At which biaxial strain in the (0001) plane does the mean nearest-neighbour distance of Mg3BiSb (P3m1) reach 2.894 Å, within 0.003 Å? We answer this with r2SCAN calculations in the unnamed code. The choice is restricted to the settings -1.6, -0.8, 0, +0.8 and +1.6 %, since runs are possible at these values only.

We start at 0 %, which gives 2.914 Å. So far the value is too high. Since stretching a crystal usually moves its atoms apart, the next run moves to the side that this points to, with -0.8 %, and gives 2.900 Å. Going the right way, but not yet far enough, we take the next run at -1.6 % and obtain 2.885 Å. Settings -1.6 % and -0.8 % are neighbours, and the target of 2.894 Å lies between their results. Both are outside the tolerance, so the search ends here without success. Of the two, -0.8 % is closer, at 2.900 Å. Joining the two results with a straight line suggests the target would be reached at about -1.12 %.